Which biaxial strain in the (001) plane gives SiGeN2O (Cm) a mean nearest-neighbour distance of 1.716 Å, within 0.001 Å? Calculations with PBEsol in VASP 6.6.1 will tell us. Our options for the calculation are -1, 0, +1 and +2 %. Any answer has to be one of these.

The first run, at +2 %, gives 1.723 Å. With the value too high, and given that stretching a crystal usually moves its atoms apart, the next setting to try is +1 %. It gives 1.717 Å. That is within the tolerance, so we stop.